Problem: at which biaxial strain in the (11-20) plane does the volume per atom of LaCu2 (P6/mmm) reach 19.68 Å³, to within 0.01 Å³? We answer this with PBEsol calculations in VASP 6.6.1. Keep in mind that calculations are available only at -1.5, -1, -0.5 and 0 %, so the answer has to be one of these settings.

A first run at 0 % gives 19.77 Å³. So far the result is too high. Recall that stretching a crystal usually gives it more volume. Following that, we try -1 % next and obtain 19.59 Å³.

The linear estimate through the last two runs is about -0.50 %. At -0.5 %, the nearest setting available, the result is 19.68 Å³. This meets the target of 19.68 Å³ within the tolerance, so no further runs are needed.

Below, the runs described above are listed in the order in which they were carried out.

<table>
<tr><th>strain (%)</th><th>volume per atom (Å³)</th></tr>
<tr><td>0</td><td>19.77</td></tr>
<tr><td>-1</td><td>19.59</td></tr>
<tr><td>-0.5</td><td>19.68</td></tr>
</table>